Finding the biaxial strain in the (100) plane that gives ZrHfTiSiO8 (P2) a chosen mean nearest-neighbour distance

The question is at which biaxial strain in the (100) plane the mean nearest-neighbour distance of ZrHfTiSiO8 (P2) reaches 1.872 Å, within 0.001 Å. Calculations with LDA in SIESTA 5.4.2 answer it. Runs are available only at -2, -1, 0, +1 and +2 %.

The first run, at 0 %, gives 1.867 Å. So far the value is too low. It is known that stretching a crystal usually moves its atoms apart. The search therefore moves to +2 %, which gives 1.877 Å. A linear estimate from the last two runs puts the target near +1.0 %. The closest available setting is +1 %, which gives 1.872 Å. This is within the tolerance. The search ends here.